**Matching a desired band gap across crystals of space group P4/mmm**

To find a crystal among 10 crystals of space group P4/mmm with a band gap of 0.58 eV (within 0.05 eV), candidates were calculated one after another at the PBEsol level using Quantum ESPRESSO. Earlier calculations provide the formation energy for every candidate, as summarized below.

```
candidate,formation energy (eV/atom)
Mg3ZnSe4,-1.04
CsK,0.00
Cs2SnPbI6,-1.15
LiCdAg6,-0.09
La2AlRuO6,-2.73
TiZn2Pd,-0.36
HfTiGe2O6,-2.12
TiAlRu2,-0.73
BaTi2SnO6,-2.76
GaPb2SbO6,-1.39
```

In earlier results for crystals of space group P4/mmm, crystals with a higher formation energy mostly had a smaller band gap, which guides the selection here.

We began with BaTi2SnO6, whose band gap comes out as 1.42 eV.

With the result above the target, we turned to Cs2SnPbI6, whose formation energy of -1.15 eV/atom is higher, and found 0.58 eV.

With this result, the search has found the crystal it was looking for, after two runs.